Among 12 crystals that contain oxygen, one with a minimum direct gap of 1.43 eV, within 0.20 eV, was sought. Each candidate was calculated in turn with HSE06@PBE in GPAW. The structures used here had first been relaxed with PBE.

Each candidate's mean atomic mass was known beforehand, as listed here.

```
candidate	mean atomic mass (u)
SnO2 (Cc)	50.24
LuAlO3 (R-3c)	49.99
Ca2In2O5 (Ima2)	43.31
LiAuO (Fddd)	73.30
NaPb2IO6 (Fm-3m)	66.03
SiO2 (P4_12_12)	20.03
Bi3AsO7 (P-1)	73.99
YBiO3 (P3m1)	69.18
LaAlO3 (P6_3/mmc)	42.78
SrHfAl6O12 (C2)	31.00
Cd3SiO5 (P4/nmm)	49.48
HfGeSn2O8 (Cm)	51.38
```

Among crystals that contain oxygen, a higher mean atomic mass mostly went with a smaller minimum direct gap in earlier results, and the search made use of this.

1. The search began with Ca2In2O5, whose minimum direct gap came out as 2.26 eV.
2. Since the value was too high, SnO2 was calculated next, as its mean atomic mass of 50.24 u was higher. The result was 3.76 eV.
3. The result for SnO2 moved away from the target, against the rule of thumb, so the mean atomic mass was not all that mattered. The search continued. Being too high, this pointed to a crystal with a higher mean atomic mass. The choice was LiAuO, with 73.30 u, and it gave 1.39 eV.

The search ended here, since this crystal was the one being looked for.